Screening of crystals that contain hydrogen for a target minimum direct gap

Among 12 crystals that contain hydrogen, a crystal with a minimum direct gap of 3.441 eV within 0.100 eV is sought. The minimum direct gap is calculated for one candidate at a time, with r2SCAN in VASP. The crystal structures had been relaxed beforehand with PBE.

The mean atomic mass is already known for each candidate and is listed below.

```
candidate,structure,mean atomic mass (u)
K2HCl,P4/mbm,28.66
Na3NbH6O7,R3,16.47
Na3AsH6O7,R3,15.41
Co2PbAs2H2O10,C2/m,37.47
Na2HCl,P4/mbm,20.61
Tl2HCl,P4/mbm,111.30
CsSbH2O4,P2_1,40.09
Rb3NaH4,Pmmm,35.43
CsLiH4SO5,Cm,21.33
CaHF,half-Heusler,20.03
LaH3O3,P6_3/m,27.13
AlTlH4,P4/mmm,39.23
```

For crystals that contain hydrogen, earlier results indicate that the minimum direct gap is mostly smaller where the mean atomic mass is higher. Candidates are chosen accordingly.

The first candidate is LaH3O3, with a calculated minimum direct gap of 4.168 eV.

With the result too high, CsSbH2O4 is calculated next, as its mean atomic mass of 40.09 u is higher. The value obtained is 3.342 eV.

The crystal sought is thereby found, and no further candidates are examined.